Screening of crystals that contain boron for a target formation energy

Among 12 crystals that contain boron, which one reaches a formation energy of −0.467 eV/atom within 0.040 eV/atom? r2SCAN calculations in VASP test one candidate at a time. The volume per atom of each candidate is known from earlier calculations and is listed below.

```
candidate    structure  volume per atom (Å³)
TaB2              R-3m                  9.77
BaIr2B2         I4/mmm                 17.81
ReB2          P6_3/mmc                  9.11
InBSb2            P3m1                 26.03
BN            wurtzite                  5.91
Al5B2As7           R3m                 20.35
Al2InBP4          P3m1                 19.55
BP         zinc blende                 11.64
InBP2            P-3m1                 17.26
InBP2             P3m1                 18.14
Si2BP            I-42d                 15.17
InB4N5             R3m                  7.64
```

For crystals that contain boron, earlier results link a larger volume per atom to a higher formation energy in most cases. The choice of the next candidate follows this trend.

The search starts with InBP2 (P3m1), which gives 0.082 eV/atom.

Since the value lies above the target, TaB2 is chosen next for its smaller volume per atom of 9.77 Å³. It yields −0.688 eV/atom.

A straight line through the two latest results gives about 12.17 Å³ for the volume per atom. The nearest candidate left, BP at 11.64 Å³, gives −0.494 eV/atom.

This crystal meets the target of −0.467 eV/atom within the tolerance and is the one that was looked for.